To find the thickness of a film with (110) faces at which LiCl (rock salt) has a surface energy of 0.293 J/m² (within 0.002 J/m²), I ran a series of PBE calculations with GPAW 26.7.0. Keep in mind that the available settings are limited to 3.6, 7.2, 10.7 and 14.3 Å.

The search begins at 7.2 Å, which gives 0.273 J/m². That is too low, and since a single run does not show which way to go, a second run was made at 10.7 Å, giving 0.292 J/m². This is close enough to the target of 0.293 J/m², and the search ends after two runs.